Which of 11 crystals that contain titanium has a density of states near the Fermi level of 0.28 states/eV per atom, within 0.02 states/eV per atom? To find out, the density of states near the Fermi level is calculated with HSE06 in the unnamed plane-wave code for one candidate at a time.

As a guide, the known mean atomic mass of each candidate is collected in the table that follows.

```
candidate,mean atomic mass (u)
ZrHfTiN3 (Imm2),59.9
Ti3NbGe2 (I4mm),63.6
TiAlCu2 (P4/mmm),50.5
HfTi2MoSi4 (Pm),60.3
Ti4C3O (Cmmm),30.4
Ti2Mo2SiGe (P4mm),64.7
TiMoSi4 (F222),42.7
TiNbSi3Ge (C2),49.6
ZrTiNbN3 (Imm2),45.7
Ti2CuRu (P4/mmm),65.1
Ti2TaSi2 (P4/mbm),66.6
```

Within crystals that contain titanium, earlier results show the density of states near the Fermi level mostly rising as the mean atomic mass does, so that a higher mean atomic mass points to a higher density of states near the Fermi level. This guides the selection. The first candidate is HfTi2MoSi4, whose density of states near the Fermi level comes out at 0.36 states/eV per atom. With the last value too high, TiAlCu2 is taken next, as its mean atomic mass (50.5 u) is lower. The calculation yields 0.38 states/eV per atom. Against expectation, the calculation for TiAlCu2 leads away from the target. Since the mean atomic mass does not account for everything, more candidates have to be tried. Being too high, the value points to a lower mean atomic mass. Accordingly, ZrTiNbN3 (45.7 u) is calculated next, giving 0.29 states/eV per atom. With this result inside the tolerance, the search among the crystals stops here.